# Finding the pressure at which HfO2 (Pnma) reaches a target lattice parameter c

This section determines which pressure brings the lattice parameter c of HfO2 (Pnma) to 6.487 Å within 0.002 Å, using PBE in VASP. Calculations are available only at 0, 1.5, 3 and 4.5 GPa.

Beginning at 0 GPa, the calculation returns 6.504 Å.

So far the value is too high. It is known that pressure usually shortens the lattice parameters. The next run accordingly used 1.5 GPa and obtained 6.488 Å.

The value falls within the tolerance, which ends the search after two runs.